The aim is to find the biaxial strain in the (100) plane at which Hf4Se7S (Cm) has a strain normal to the plane of 0.477 %, within 0.090 %. The strain normal to the plane is calculated with MACE-MPA-0+D3(BJ) in MACE 0.3.16. The available settings are restricted to -2.4, -1.2, +1.2 and +2.4 %.

The search starts at +2.4 %, which gives −0.770 %. The current value is too low. Since a crystal that is stretched in a plane usually gets thinner across it, the next run moves to −1.2 %, which gives 0.460 %. The result matches 0.477 % within the tolerance. The search ends here.